We look for a crystal among 10 crystals that contain tantalum whose density of states near the Fermi level is 0.31 states/eV per atom, within 0.02 states/eV per atom. The density of states near the Fermi level is calculated with LDA, using FLEUR, for one candidate after the other. Note the two steps: the structures were relaxed with r2SCAN, and the properties were calculated afterwards with a different method. Here are the candidates with their mean atomic mass, which is known in advance.

| candidate | structure | mean atomic mass (u) |
|---|---|---|
| Ba2HfTaO6 | Fm-3m | 73.0 |
| TaGe2 | I4/mmm | 108.7 |
| TaMo | Cmmm | 138.4 |
| ZrTa | P-3m1 | 136.1 |
| NaLaTa2O6 | Fm-3m | 62.0 |
| TaGe | Cmcm | 126.8 |
| Ta4WN5 | P-6m2 | 97.8 |
| TiTa2C3 | Immm | 74.3 |
| TaAs | rock salt | 127.9 |
| TiTaCN | Pmm2 | 63.7 |

The choice of candidate is guided by earlier results for crystals that contain tantalum, in which a higher mean atomic mass mostly came with a higher density of states near the Fermi level.

We begin with ZrTa. Its density of states near the Fermi level comes out as 1.64 states/eV per atom. Since the result is above the target, we look for a lower mean atomic mass. NaLaTa2O6, at 62.0 u, gives 0.29 states/eV per atom. With a result this close to 0.31 states/eV per atom, this crystal is the answer, found after two runs.